Target: an ionisation energy of 4.837 eV, within 0.040 eV. The candidates are 9 films that contain tellurium. We run LDA calculations in SIESTA, one crystal after another.

The mean nearest-neighbour distance of every candidate is already known from earlier calculations. Here they are.

```
candidate        crystal structure                     film  mean nearest-neighbour distance (Å)
Zn2TeSe(11-20)                 R3m                    8.3 Å                                2.462
NiPtTe2(11-20)                 R3m                    3.9 Å                                2.486
CdGe2Te3(11-20)                  –  13 Å, Cd at the surface                                2.784
Cd2TeS(110)                      –    9 Å, S at the surface                                2.568
SnPb2TeSe2(110)             I4/mmm                    9.2 Å                                2.981
CaPbTeS(11-20)                   –    9 Å, S at the surface                                2.828
GeTe(11-20)                    R3m                    8.4 Å                                2.787
InCuTe2(110)                 I-42d                    8.7 Å                                2.578
Pb2TeS(010)                      –    8 Å, S at the surface                                2.947
```

We pick candidates using earlier results for films that contain tellurium. In that group, a larger mean nearest-neighbour distance mostly means a lower ionisation energy.

We start with Zn2TeSe(11-20). The result is 5.662 eV. This is too high. So we pick a crystal with a larger mean nearest-neighbour distance: CaPbTeS(11-20), at 2.828 Å. It gives 4.663 eV. A straight line through the last two points hits the target near a mean nearest-neighbour distance of 2.764 Å. The best remaining match is CdGe2Te3(11-20), at 2.784 Å. Its result is 4.931 eV. A linear estimate from the last two points suggests a mean nearest-neighbour distance near 2.799 Å. The closest remaining crystal is GeTe(11-20), at 2.787 Å. The result is 4.868 eV. This crystal matches the target within the tolerance. The search is done.